A crystal with a minimum direct gap of 1.21 eV, to within 0.05 eV, is to be found among 9 films that contain aluminium. Each candidate is calculated in turn with PBE in VASP.

The mean nearest-neighbour distance of each candidate, known from earlier calculations, is listed in the following table.

<table>
<tr><th>candidate</th><th>crystal structure</th><th>film</th><th>mean nearest-neighbour distance (Å)</th></tr>
<tr><td>Al3SbAs2(11-20)</td><td>P3m1</td><td>6.3 Å</td><td>2.51</td></tr>
<tr><td>Al5As4P(100)</td><td>Imm2</td><td>8.0 Å</td><td>2.42</td></tr>
<tr><td>Al6SbAs4P(010)</td><td>Cm</td><td>18.4 Å</td><td>2.45</td></tr>
<tr><td>Al3PN2(100)</td><td>Imm2</td><td>8.4 Å</td><td>1.94</td></tr>
<tr><td>AlGaSbAs(010)</td><td>Cm</td><td>10.5 Å</td><td>2.52</td></tr>
<tr><td>ScAlO3(001)</td><td>C2/m</td><td>19.2 Å</td><td>1.93</td></tr>
<tr><td>AlIn2As3(11-20)</td><td>P3m1</td><td>8.5 Å</td><td>2.56</td></tr>
<tr><td>AlGaAsN(11-20)</td><td>P3m1</td><td>7.2 Å</td><td>2.01</td></tr>
<tr><td>AlGaSbP(11-20)</td><td>–</td><td>8 Å, Sb at the surface</td><td>2.44</td></tr>
</table>

For films that contain aluminium, earlier results indicate that the minimum direct gap mostly falls as the mean nearest-neighbour distance rises. Candidates were therefore chosen on this basis. AlGaSbAs(010) is calculated first. A minimum direct gap of 0.99 eV is obtained. Since the value is too low, a candidate with a smaller mean nearest-neighbour distance is chosen. Al6SbAs4P(010) (2.45 Å) gives 1.24 eV. The target of 1.21 eV is matched within the tolerance by this crystal, and the search was closed after two runs.